Search for the biaxial strain in the (0001) plane that brings the volume per atom of ZnS (P6_3mc) to 20.6 Å³, within 0.1 Å³, using PET-OMat-S calculations in UPET. Only 0, +1.2, +2.4 and +3.6 % can be run, and nothing else is available.

Starting at 0 % gives 20.2 Å³. The result is too low, and stretching a crystal usually gives it more volume. Moved to +1.2 % accordingly, which gives 20.6 Å³. That meets the target of 20.6 Å³ within tolerance. No further runs needed.